## In5SbP4 (R3m): biaxial strain in the (0001) plane required for a given volume per atom

The question was at which biaxial strain in the (0001) plane the volume per atom of In5SbP4 (R3m) would be 27.3 Å³, with a tolerance of 0.1 Å³. It was answered by runs with GFN1-xTB in tblite. Only the settings -3, -2, -1 and 0 % were open to calculation.

A first calculation at 0 % yielded 27.9 Å³. The value so far was too high. Since stretching a crystal usually gives it more volume, the next run used -1 %, which gave 27.6 Å³. The straight line through the two most recent results crossed the target near -2.0 %. At -2 %, the nearest available setting, the result was 27.3 Å³. The target of 27.3 Å³ was thereby met within the tolerance, and the search ended after three runs.